Take 12 films with (110) faces. We look for an ionisation energy of 8.0 eV, with a tolerance of 0.1 eV. We calculate one crystal after another with PBE0@PBE in GPAW. The atoms were not relaxed in these runs. That step had been done before, with r2SCAN.

Earlier calculations already give the band gap for each candidate. The table shows them.

\begin{tabular}{lrrr}
\hline
candidate & crystal structure & film & band gap (eV) \\
\hline
GaN(110) & zinc blende & 11.1 Å & 3.5 \\
MgO(110) & rock salt & 6.0 Å & 4.4 \\
Cs3AlF6(110) & Fm-3m & 6.5 Å & 7.5 \\
BN(110) & zinc blende & 3.8 Å & 2.6 \\
ZnS(110) & zinc blende & 5.7 Å & 4.3 \\
Na3BrCl2(110) & I4/mmm & 5.7 Å & 6.7 \\
KCl(110) & CsCl type & 13.2 Å & 6.3 \\
Al2InN3(110) & Cmc2\_1 & 14.7 Å & 3.5 \\
SiO2(110) & I-42d & 10.6 Å & 6.5 \\
Li2SiO3(110) & Cmc2\_1 & 9.3 Å & 6.5 \\
LaSO(110) & Cmce & 10.9 Å & 3.6 \\
Si3Sn(110) & C2/m & 11.6 Å, H-capped & 2.3 \\
\hline
\end{tabular}

We can lean on earlier results for films with (110) faces. In those, the ionisation energy is mostly higher where the band gap is larger. So we pick candidates with that in mind.

1. We calculate Cs3AlF6(110) first and get 8.4 eV.
2. That is too high. So we want a crystal whose band gap is smaller. We take Na3BrCl2(110), with a band gap of 6.7 eV. It gives 8.0 eV.

That is close enough to the target. This crystal is the one, and it took two runs to find.